A search through crystals of space group P4/mmm for a wanted basal-plane Drude plasma energy

To find the crystal among 10 crystals of space group P4/mmm whose basal-plane Drude plasma energy is 5.49 eV, within 0.10 eV, the candidates were calculated one by one with the unnamed plane-wave code at the r2SCAN level. All calculations were done on structures that had previously been relaxed with PBEsol. The following table summarises the Fermi velocity of each candidate as known from earlier calculations.

```
candidate  mean Fermi velocity (×10⁵ m/s)
Al2CuPt                              10.7
CoRuSi2                               4.1
TiNbRu2                               3.7
In2CuRh                               6.1
Al2CuRh                               7.4
TiTaRu2                               3.6
CuAu                                 11.8
NbAlRu2                               4.8
Al2CuIr                               7.3
TiTaIr2                               4.6
```

For crystals of space group P4/mmm, earlier results indicate that a higher Fermi velocity usually goes together with a higher basal-plane Drude plasma energy. This helped in deciding which candidate to try.

I started with NbAlRu2, and its basal-plane Drude plasma energy comes out as 4.44 eV. This is too low, so the next candidate should have a higher Fermi velocity: Al2CuIr, with a Fermi velocity of 7.3 ×10⁵ m/s, which gives 6.94 eV. A linear estimate from the last two results places the target near a Fermi velocity of 5.8 ×10⁵ m/s. Among the candidates left, In2CuRh is closest at 6.1 ×10⁵ m/s, and its result is 5.46 eV. Since this result lies within the tolerance, this crystal is the one being looked for, and the search was complete after three runs.